Finding the right strain along [1-100] under uniaxial stress for a target band gap in AlN (wurtzite)

At which strain along [1-100] under uniaxial stress does the band gap of AlN (wurtzite) come to 4.449 eV, within 0.010 eV? I tried to answer this with PBEsol calculations in CP2K. The settings available to me were limited to -3, -1.5, 0, +1.5 and +3 %.

The first calculation, at 0 %, comes out at 4.342 eV. Since the value is too low and one run cannot show the direction, I added a run at -3 %. It gives 4.482 eV.

The target lies between the results at -3 % and 0 %, so I tried -1.5 %, which lies between them. It gives 4.445 eV. That result lies within the tolerance, so three runs were all it took. Interpolated between the runs, the point of exactly 4.449 eV comes at about -1.66 %.